The search concerns which of 14 films with (100) faces has an ionisation energy of 5.12 eV to within 0.10 eV. Candidates are evaluated one by one using PBEsol in VASP 6.6.1.

The following table lists the candidates together with their mean nearest-neighbour distance, taken from earlier calculations.

```
candidate         crystal structure                    film  mean nearest-neighbour distance (Å)
MgF2(100)                    rutile                  11.6 Å                                 1.96
Te5Se(100)                       C2                  17.6 Å                                 2.76
TiO2(100)                    rutile                   9.2 Å                                 1.85
SnO2(100)                         –  11 Å, O at the surface                                 2.04
Al3In2P5(100)                  Imm2                   8.0 Å                                 2.38
Al2Ga2InAs5(100)              I-4m2                   4.1 Å                                 2.42
LaCuTeO(100)                 P4/nmm                   4.1 Å                                 2.36
MgScSe2I(100)                 I-4m2                   8.5 Å                                 2.63
AlGa2P3(100)                  I-4m2                   3.9 Å                                 2.29
AgAuS(100)                     Cmcm                   6.7 Å                                 2.40
Zn2TeSe(100)                 Pmn2_1                   4.1 Å                                 2.42
LaSbTe(100)                  P4/nmm                   4.4 Å                                 3.04
MgZnO2(100)                  Pmn2_1                   4.9 Å                                 1.90
Sc2GaIn2N5(100)                   –  9 Å, Ga at the surface                                 2.03
```

Candidates are selected on the basis that, for films with (100) faces, earlier results mostly link a larger mean nearest-neighbour distance with a lower ionisation energy.

The search begins with Zn2TeSe(100), for which an ionisation energy of 5.79 eV is calculated. The value exceeds the target, so a candidate with a larger mean nearest-neighbour distance is chosen. For MgScSe2I(100) (2.63 Å), 5.14 eV is obtained. This result is within the tolerance, so this crystal was identified as the one sought.